Question: which of 13 crystals of three elements has a band gap of 2.91 eV, within 0.20 eV? The band gap is calculated for one candidate at a time with HSE06@PBE in GPAW. Structures: relaxed with PBEsol before these calculations. Listed below, the mean atomic mass of every candidate, known beforehand.

| candidate | mean atomic mass (u) |
|---|---|
| K2PdS2 (Immm) | 50 |
| LaSeF (P6_3/mmc) | 79 |
| Na5InSe4 (P2_1/m) | 55 |
| ZnSO4 (Pnma) | 27 |
| HfMo2O8 (C2/c) | 45 |
| Ag5SbS4 (Cmc2_1) | 79 |
| Mg4TeSe3 (P-43m) | 58 |
| SrAs2O6 (P-31m) | 37 |
| Na4IF3 (Pm-3m) | 34 |
| BaIn2P2 (P6_3/mmc) | 86 |
| Ga2BP3 (Imm2) | 41 |
| LaSb5O12 (R-3m) | 52 |
| Cd6Te5Se (Cm) | 116 |

Earlier results for crystals of three elements show that a higher mean atomic mass mostly goes with a smaller band gap. This guides the choice of the next candidate.

First run on Ag5SbS4: 1.29 eV.

Being below the target, this result points to a crystal with a lower mean atomic mass. Mg4TeSe3, whose mean atomic mass is 58 u, gives 2.95 eV.

This crystal meets the target within tolerance, found after two runs. End of search.